At which biaxial strain in the (001) plane does the in-plane stress of GaSb (zinc blende) come to 1.55 GPa, within 0.20 GPa? I answered this with calculations using PET-OMAD-S in UPET 0.3.1. Only -2.4, -1.2, +1.2 and +2.4 % can be used as settings.

I started at +1.2 %, which gives 0.79 GPa.

At this point the result was too low. It is known that more stretching needs more tensile stress, so the next run used +2.4 % and gave 1.56 GPa. That is close enough to the target of 1.55 GPa, and no further runs were needed.